Which of the crystals of space group P3m1 that contain ruthenium has the wanted Fermi velocity

Using FLEUR MaX-R8.1 with PBEsol, the Fermi velocity is calculated for one of 11 crystals of space group P3m1 that contain ruthenium after another, until one comes within 0.07 ×10⁵ m/s of 2.56 ×10⁵ m/s.

The table below gives the known mean atomic mass for each candidate.

| candidate | mean atomic mass (u) |
|---|---|
| CoIrRu | 117.41 |
| TaRuCN | 77.01 |
| CoNiRu2 | 79.94 |
| CoNiRu | 72.90 |
| AgRhRu2 | 103.23 |
| RuWN2 | 78.23 |
| RuPbAsP | 103.54 |
| CoNi2Ru | 69.35 |
| CoRhRu | 87.64 |
| NiPtRu2 | 113.98 |
| CuAgIrRu | 116.18 |

The choice here is guided by earlier results for crystals of space group P3m1 that contain ruthenium, where a higher mean atomic mass has mostly come with a higher Fermi velocity.

The first crystal calculated is CoNiRu2. Its Fermi velocity is 3.07 ×10⁵ m/s.

Too high. Moving to a lower mean atomic mass, the next choice is CoNi2Ru (69.35 u), which yields 2.57 ×10⁵ m/s.

With 2.57 ×10⁵ m/s, CoNi2Ru meets the target of 2.56 ×10⁵ m/s, after two runs.